The minimum direct gap of GeSnO2 (Cmc2_1) as a function of pressure

To pin down the pressure at which GeSnO2 (Cmc2_1) had a minimum direct gap of 1.696 eV, within 0.010 eV, a series of optB88-vdW runs was made in SIESTA. Only a fixed set of settings was available for the simulations: 0, 1.5, 3 and 4.5 GPa.

The search began at 0 GPa, which gave 1.996 eV. An extreme setting opened the search and produced a value above the target. The next step therefore went the only way left, to 3 GPa, where the result was 1.782 eV. The last two runs, joined by a straight line, pointed to roughly 4.2 GPa. At 4.5 GPa, the closest setting on offer, the result was 1.702 eV. The search stopped at 4.5 GPa, where the value of 1.702 eV met the target. It had taken three runs.